The question is which of 14 crystals of space group C2 has a minimum direct gap of 1.329 eV, within 0.200 eV. I calculate the minimum direct gap for one candidate at a time with r2SCAN in VASP 6.6.1.

The table below lists the formation energy of each candidate, taken from earlier calculations.

\begin{tabular}{lr}
\hline
candidate & formation energy (eV/atom) \\
\hline
AlGa2P3 & -0.594 \\
Cu5Ag3O4 & -0.408 \\
La2TaNbO8 & -3.526 \\
Al5As2P3 & -0.699 \\
Li4TiCO6 & -2.379 \\
ZnCd2S3 & -0.848 \\
Si2SnO6 & -2.521 \\
Sc2TaNbO8 & -3.421 \\
Sc3Al2InN6 & -1.476 \\
Y2TaNbO8 & -3.561 \\
Cu2GePbSe2S2 & -0.379 \\
Si3C2O10 & -2.162 \\
Zn2Ge2Sb3P & -0.084 \\
Mg3Zn3Ga4N8 & -0.441 \\
\hline
\end{tabular}

I guide the choice by a trend seen in earlier results for crystals of space group C2: those with a higher formation energy mostly have a smaller minimum direct gap.

For the first candidate, Zn2Ge2Sb3P, the result is 0.430 eV.

Too low. The next candidate has a lower formation energy: Al5As2P3 (−0.699 eV/atom). The result is 2.231 eV.

From a straight line through the previous two points, I expect the target at a formation energy of roughly −0.391 eV/atom. I calculate Cu2GePbSe2S2 (−0.379 eV/atom), the nearest one left, and obtain 1.344 eV.

This is the crystal sought. The search is complete.